Value of the strain along [0001] under uniaxial stress for a chosen volume per atom in CuAgBr2 (R3m)

For CuAgBr2 (R3m), the strain along [0001] under uniaxial stress is sought at which the volume per atom comes to 24.876 Å³ within 0.004 Å³. The runs use PBEsol in VASP 6.6.1. Calculations are available only at the following settings: -3, -2, -1 and 0 %.

The search begins at 0 %, with a result of 24.896 Å³. The result is too high, and because stretching a crystal usually gives it more volume, the next setting is -2 %. It yields 24.848 Å³. A straight line through the last two runs reaches the target at about -0.8 %. The nearest available setting, -1 %, gives 24.875 Å³. The value falls inside the tolerance around the target, 24.876 Å³, and the search ends.